The task is to find the uniaxial strain along z at which AlN (zinc blende) has a pressure of 6.77 GPa, within 0.30 GPa. For this, calculations are made with r2SCAN in the unnamed plane-wave code. The choice of settings is limited, since a run can be set up only at -3, -2.5, -2, -1.5, -1 and −0.5 %.

The first run is made at −1 %, and a value of 2.15 GPa is obtained.

The result obtained so far is too low. This can be corrected by using the fact that stretching a crystal lowers the pressure in it. On that basis −2.5 % is chosen, giving 5.54 GPa.

By a linear estimate through the last two points, about −3.04 % would be needed. The run is therefore made at −3 %, the nearest available setting, and gives 6.71 GPa.

The difference from the target, 6.77 GPa, is now within the tolerance, so the search can be ended.